The task in this exercise is to find the biaxial strain in the (010) plane that brings the volume per atom of PdPt3Si4 (Pm) to 14.86 Å³, to within 0.01 Å³, using PET-OMAD-S as implemented in UPET. Calculations are available only at the following settings: 0, +0.75, +1.5 and +2.25 %.

The first run, at +1.5 %, gives 14.93 Å³.

So far the result is too high. We know that stretching a crystal usually gives it more volume. Following that, the next run uses 0 % and yields 14.79 Å³.

A straight line through the last two runs reaches the target at about +0.75 %. The nearest available setting is +0.75 %, which gives 14.86 Å³.

That value lies close enough to the target of 14.86 Å³, and the search stops after three runs.